**Picking one of the crystals that contain copper by its density**

The task was to find a crystal with a density of 6.3 g/cm³, within 0.2 g/cm³, among 14 crystals that contain copper. Calculations used r2SCAN in VASP, one crystal after another. We already had the mean atomic mass of all candidates. Here it is.

```
candidate              mean atomic mass (u)
GaCuSi (half-Heusler)                 53.78
Cu2HgPbS4 (I-42m)                     82.89
Al2Ni5Cu (I4/mmm)                     51.37
Cu3Au2PdSn6 (R3)                     116.94
ScCu2IN2 (P-6m2)                      54.49
TiAlCuPt (F-43m)                      83.37
CuP2 (P2_1/c)                         41.83
Ta2Cu3Ag (P3m1)                      110.07
CuSe (rock salt)                      71.26
In2NiCu4Ag (Pm)                       81.30
CuSiO3 (R3c)                          27.93
CuAgSnBi (P3m1)                      124.78
Sc2CuAgO4 (P2/m)                      40.67
CaCu2O3 (Pmmn)                        35.86
```

Among crystals that contain copper, a higher mean atomic mass had mostly gone with a higher density in earlier results. We used this to choose.

The search began with CuSiO3, which gave 5.5 g/cm³.

Below the target. A crystal with a higher mean atomic mass was needed. We took Sc2CuAgO4 (40.67 u), which gave 5.1 g/cm³.

The result for Sc2CuAgO4 moved away from the target. This went against the rule of thumb. So mean atomic mass was not all that counted. The search went on. Since the result falls short of the target, the next candidate is chosen with a higher mean atomic mass. This is ScCu2IN2, with a mean atomic mass of 54.49 u, and its calculation yields 6.2 g/cm³.

This crystal met the target of 6.3 g/cm³. The search ended.